Out of 8 point defects in crystals that contain lithium, which one comes to a substitution energy of 3.1 eV, within 0.2 eV? We check the candidates one after another with SevenNet-l3i5+D3(BJ) in SevenNet 0.13.0.

The change in volume per atom of every candidate is known from previous calculations. Here they are:

| candidate | crystal structure | defect | change in volume (%) |
|---|---|---|---|
| LiInI2Br2 | P2/m | Zn-doped, cell of 24 atoms | −1.554 |
| LiHF2 | R-3m | O-doped, cell of 32 atoms | 1.420 |
| Li2CdSnS4 | Pmn2_1 | Cl-doped, cell of 32 atoms | 1.162 |
| Li6BrCl5 | P2/m | Te-doped, cell of 24 atoms | 6.133 |
| LiTaO3 | R3c | Re-doped, cell of 40 atoms | 1.311 |
| LiInO2 | R-3m | N-doped, cell of 28 atoms | 0.824 |
| Li3Bi | P6_3/mmc | Se-doped, cell of 24 atoms | −1.821 |
| LiBiCl6 | R-3 | Zn-doped, cell of 32 atoms | −0.615 |

For point defects in crystals that contain lithium, earlier results show that change in volume per atom and substitution energy tend to rise together: a larger change in volume per atom mostly means a higher substitution energy. We use this to pick the next candidate.

1. The search begins with Zn-doped LiBiCl6, giving 0.3 eV.
2. The value lies below the target. A crystal with a larger change in volume per atom should help, so O-doped LiHF2 (1.420 %) is next, giving 3.2 eV.

This crystal fits the target of 3.1 eV, and the search ends here.